# Searching crystals that contain lead for a target minimum direct gap

Our task is to find, among 13 crystals that contain lead, a crystal with a minimum direct gap of 1.33 eV, within 0.10 eV. Each candidate gets its own HSE06@PBE calculation in GPAW 26.7.0. The structures we start from come out of an earlier relaxation with rVV10, not with the method used here. For each candidate, the mean atomic mass is already known. Here it is:

| candidate | structure | mean atomic mass (u) |
|---|---|---|
| ZnPb2F6 | I4/mmm | 66 |
| GePb3O4 | Cm | 95 |
| ZnPbS2 | P6_3mc | 84 |
| PbSeO3 | P2_1/m | 67 |
| PbBr2 | R-3m | 122 |
| Pb2SeS | Amm2 | 131 |
| Ge2Pb2TeSe2S | Pm | 110 |
| HgPbSe2 | P3m1 | 141 |
| Sn2Pb6Te3Se5 | Pm | 141 |
| SnPbBr4 | P4/nmm | 108 |
| MgPbTeSe | R3m | 110 |
| Pb4Te2SeS | Pm | 149 |
| LaNbPb2O6 | Pmm2 | 74 |

Earlier results for crystals that contain lead show that those with a higher mean atomic mass mostly have a smaller minimum direct gap. We use that to pick which candidate to try.

1. We begin with ZnPbS2 and get 2.31 eV.
2. Too high. We move to a higher mean atomic mass and take SnPbBr4, whose mean atomic mass is 108 u. It gives 2.49 eV.
3. Here SnPbBr4 pulls us away from the target, contrary to what mean atomic mass suggests. So mean atomic mass is not all that matters, and we continue. Since we're above the target, we try PbBr2, with its higher mean atomic mass of 122 u. It gives 3.29 eV.
4. For PbBr2, the value drifts away from the target, which tells us mean atomic mass is not the only thing that counts. We carry on with the search. Since we're above the target, we try Pb4Te2SeS, with its higher mean atomic mass of 149 u. It gives 0.86 eV.
5. That lands too low. We choose HgPbSe2, which has a lower mean atomic mass of 141 u, and get 1.29 eV.

This crystal meets 1.33 eV, and we need to look no further.